At which biaxial strain in the (001) plane does the density of Ba2HfTiO6 (P4/mmm) reach 7.12 g/cm³, within 0.01 g/cm³? Calculations with PET-MAD-S 1.6 in UPET answer this. Runs can be made at -0.75, 0, +0.75 and +1.5 % only.

At 0 %, the first result is 7.27 g/cm³.
The result so far was too high. Since stretching a crystal usually lowers its density, the next run used +1.5 %. It gave 7.11 g/cm³.
This is close enough to the target. The search took two runs in all.
Exactly 7.12 g/cm³ would lie at about +1.406 %, interpolated between the runs.